Using UPET with PET-OMAD-S, we look for the biaxial strain in the (010) plane at which the strain normal to the plane of ZrCu (Cm) comes to -2.19 %, to within 0.20 %. Runs are possible only at -2, -1, +1 and +2 %.

With +1 % as the starting point, the value is -1.16 %. The value so far is too high. Since a crystal that is stretched in a plane usually gets thinner across it, the next run moves to +2 %, which gives -2.25 %. This falls within the tolerance, so the search for -2.19 % ends with two runs. Between the runs, an interpolation places exactly -2.19 % at about +1.94 %.